Question: which of 9 crystals of 5 elements has a band gap of 3.5 eV, within 0.1 eV? The band gap is calculated with PBEsol in GPAW, one candidate at a time. The calculations use structures relaxed beforehand with PBE.

The table lists the mean atomic mass of all candidates, known beforehand.

| candidate | mean atomic mass (u) |
|---|---|
| RbLaZrHfO6 (Cm) | 59.01 |
| BaSrInBiSe6 (F-43m) | 102.26 |
| LaScTaNbO8 (I-4) | 48.81 |
| SrHfTiPbO6 (I-4) | 61.72 |
| In2Tl2IBr2Cl (P4mm) | 120.07 |
| Ga2InB3P3N3 (P31m) | 35.14 |
| NaTeH6O6F (R3) | 18.11 |
| NbVW2Si4Ge4 (Pmmm) | 76.20 |
| BaNaGaIn2P4 (P-42m) | 64.84 |

For crystals of 5 elements, earlier results indicate that the band gap is mostly smaller where the mean atomic mass is higher. The search uses this to decide which candidate to try.

1. The search starts with In2Tl2IBr2Cl. The result is 1.5 eV.
2. Below the target. A lower mean atomic mass is needed, so BaNaGaIn2P4 comes next, with 64.84 u. Its result is 0.0 eV.
3. The result for BaNaGaIn2P4 moved away from the target, against the rule of thumb. So the mean atomic mass is not all that counts. The search goes on. Since the result falls short of the target, the next candidate should have a lower mean atomic mass. NaTeH6O6F, at 18.11 u, is selected and yields 3.5 eV.

That matches 3.5 eV. Search done after three runs.